We search among 12 crystals of two elements for one with an effective electron mass of 0.139 mₑ. A difference of 0.030 mₑ is allowed. Each candidate is calculated in turn with LDA in CP2K.

The table shows the band gap for each candidate. These values come from earlier calculations.

```
candidate  structure  band gap (eV)
Sn3N4         P6_3/m          0.625
CaF2        fluorite          7.271
CdCl2           R-3m          3.092
Si13Ge            R3          0.511
Al2O3           R-3c          6.386
CdSe        wurtzite          0.425
MgS         P4_2/mnm          3.110
Ga2Se5          C2/m          0.881
SiGe           P-6m2          0.330
Y2O3          P2_1/m          2.624
TiO2          P6_222          3.400
GaS         P6_3/mmc          1.376
```

Earlier results hold a useful hint for crystals of two elements. Those with a larger band gap tend to have a larger effective electron mass. So the band gap guides the search.

We begin with CdSe and obtain 0.043 mₑ. The result is too low. A crystal with a larger band gap should help. We choose Ga2Se5, at 0.881 eV, and get 0.171 mₑ. The straight line through the last two results reaches the target at a band gap of about 0.767 eV, and Sn3N4 (0.625 eV) is closest among those left. It gives 0.137 mₑ. It is within the tolerance, so the search ends with this crystal.